We look among 10 crystals of space group P-6m2 for one with a mean nearest-neighbour distance of 2.16 Å, to within 0.03 Å. Each candidate is calculated separately with PBE in VASP 6.6.1.

For each candidate the mean atomic mass is known in advance. The values are as follows.

| candidate | mean atomic mass (u) |
|---|---|
| ScHfN2F | 54.1 |
| Ba6NaSc | 111.5 |
| Nb2CN | 53.0 |
| In3Pd8Bi | 117.1 |
| Ge2SnC | 69.0 |
| VW4N5 | 85.6 |
| Pd2TeSe | 104.9 |
| ScAlBi2O6 | 58.6 |
| Co3Ni3WMo | 79.1 |
| CrWB4 | 46.5 |

We rely on a trend seen earlier for crystals of space group P-6m2: where the mean atomic mass is higher, the mean nearest-neighbour distance is mostly larger as well. This helps decide which candidate comes next.

The calculation for Pd2TeSe, our first candidate, returns 2.74 Å. Since the value is too high, the next choice is Co3Ni3WMo, whose mean atomic mass of 79.1 u is lower. It yields 2.52 Å. To bring the value down toward the target, we try a lower mean atomic mass. Ge2SnC, at 69.0 u, gives 2.18 Å. Done after three runs: Ge2SnC comes out at 2.18 Å, within tolerance.